### How the strain along [010] under uniaxial stress changes the Fermi velocity of WMoC2 (Pmm2)

We want the Fermi velocity of WMoC2 (Pmm2) to equal 5.20 ×10⁵ m/s, within 0.02 ×10⁵ m/s. The setting we vary is the strain along [010] under uniaxial stress. Each run is a PBE calculation in VASP. Keep in mind that only a few settings are available. They are -1.6, -0.8, 0, +0.8 and +1.6 %.

Let us start with 0 %. The result is 4.93 ×10⁵ m/s.

The value falls short of the target. To learn which way to go, we need another point. At +0.8 % we obtain 4.85 ×10⁵ m/s.

That step took us away from the target. We turn around and try -0.8 %. We get 5.07 ×10⁵ m/s.

From the last two runs, a linear estimate gives about -1.75 %. The nearest available setting is -1.6 %. It yields 5.19 ×10⁵ m/s.

This is within the tolerance. So the search stops here.